The task is to locate the pressure for which the mean nearest-neighbour distance of AlNi (CsCl type) equals 2.470 Å, with a tolerance of 0.002 Å. All runs use r2SCAN in GPAW 26.7.0. Calculations are available only at 0, 2.5, 5 and 10 GPa, so the question can be answered only for these settings.

For the first run, at 0 GPa, the value obtained is 2.482 Å. Given that pressure usually brings the atoms closer together, and that the present value is too high, the setting 5 GPa follows. Its result is 2.460 Å. According to a linear estimate from the last two runs, the target lies at about 2.7 GPa. A run at the nearest available setting, 2.5 GPa, gives 2.471 Å. With 2.471 Å at 2.5 GPa, the target of 2.470 Å is met, and three runs were needed.